The target for CoNiB (Fmmm) is a lattice parameter a of 4.1270 Å, within 0.0040 Å. The setting to find is the pressure, and PBEsol calculations in VASP 6.6.1 are used for it. The available settings are 0, 4, 8 and 16 GPa, and no others.

We start at 0 GPa and get 4.1519 Å. We are too high at the moment. Since pressure usually shortens the lattice parameters, 8 GPa is the sensible next step. It comes out at 4.1093 Å. The linear estimate from the last two runs is about 4.7 GPa. The closest available setting is 4 GPa, and it gives 4.1296 Å. Close enough to the target of 4.1270 Å. The search ends after three runs.